The question: which of 9 crystals that contain rhodium has a Debye temperature of 167 K, within 10 K? We calculate the Debye temperature with PET-OMat-S in UPET 0.3.1, one candidate at a time.

For reference, these are the volumes per atom of the candidates from earlier calculations.

```
candidate,structure,volume per atom (Å³)
HfRh3,Cu3Au type,15.3
Al5Co3Rh2,P-6m2,14.1
ZnRhIrGe,F-43m,14.1
NiPtRh2,P3m1,13.9
Co7Rh,Fmmm,11.4
LaInRh2Bi,I4mm,23.6
MnRhB2P2,Pm,11.1
Al4NiRhRu2,Pmm2,13.2
TaRhRu2,P4/mmm,14.8
```

For crystals that contain rhodium, earlier results suggest a simple rule: a larger volume per atom mostly means a lower Debye temperature. We follow it here.

First up is Co7Rh, with a Debye temperature of 448 K.

Above the target, so we choose LaInRh2Bi, whose volume per atom of 23.6 Å³ is larger, and obtain 160 K.

Close enough to 167 K. This crystal is the one we were after.